## Progress report: searching crystals of space group P-4m2 that contain tungsten for a chosen density

We are looking for a crystal among 11 crystals of space group P-4m2 that contain tungsten whose density is 18.9 g/cm³, to within 0.5 g/cm³. Each candidate is calculated with PBEsol in GPAW, one after the other. To guide the choice, the table gives the mean atomic mass of every candidate, which we already have.

| candidate | mean atomic mass (u) |
|---|---|
| TiCo8W3 | 89.2 |
| WSiC2 | 59.0 |
| Co3Ni3PtW | 91.5 |
| ReW7 | 184.1 |
| WSiGe2 | 89.3 |
| NbW7 | 172.5 |
| W7Mo | 172.9 |
| HfWS4 | 81.8 |
| FeCo3Cu3W | 75.9 |
| AlPtW6 | 165.6 |
| TaW7 | 183.5 |

Among crystals of space group P-4m2 that contain tungsten, a higher mean atomic mass has mostly gone together with a higher density in earlier results. That trend helps decide which candidate to try next. We started with HfWS4, which gives 7.5 g/cm³. The result is below the target, which points to a crystal with a higher mean atomic mass. Next is ReW7 (184.1 u), giving 19.4 g/cm³. The target is reached by ReW7, at 19.4 g/cm³. In total the search took two runs.